Finding the number of layers at which SnS2 (P6_3mc) reaches a target minimum direct gap

To determine at which number of layers the minimum direct gap of SnS2 (P6_3mc) comes to 1.645 eV (within 0.010 eV), we performed a series of RPBE+D3 calculations with GPAW 26.7.0. Structural relaxation preceded these calculations and was done with PBE+D3(BJ). Runs can be carried out only at 1, 2, 3 and 4 layers, with no intermediate settings.

The search starts at 3 layers with a result of 1.685 eV.

This is too high, and since a single run does not show which direction to take, a second run was made at 4 layers, giving 1.639 eV. With this result inside the tolerance, the search stops, having taken two runs in total.